**Band gap of Zn6TeSe3S2 (Pm) as a function of share of Zn replaced by Mg**

This experiment determines, with HSE06@PBE in GPAW, the share of Zn replaced by Mg at which Zn6TeSe3S2 (Pm) has a band gap within 0.06 eV of 2.44 eV. The structures used here come from an earlier relaxation carried out with r2SCAN. Only the settings 0, 16.7, 50, 83.3 and 100 % are available for the calculations.

The first run is made at 50 % and gives 2.01 eV. The result lies below the target. A single run cannot indicate the direction of change, so a second is made at 16.7 %, returning 1.72 eV. A straight line through the last two runs reaches the target at about 99 %. The nearest available setting is 100 %, which gives 2.62 eV. The last two runs, joined by a straight line, place the target at about 83 %. At 83.3 %, the nearest setting available, the result is 2.34 eV. No setting meets the tolerance. The target of 2.44 eV lies between the results for the neighbouring settings 83.3 % and 100 %, but neither result is close enough. The nearer is 83.3 %, with 2.34 eV. A straight line between the two results reaches the target at about 89 %.

For reference, the complete set of runs is given below in the order of execution.

| share replaced (%) | band gap (eV) |
|---|---|
| 50 | 2.01 |
| 16.7 | 1.72 |
| 100 | 2.62 |
| 83.3 | 2.34 |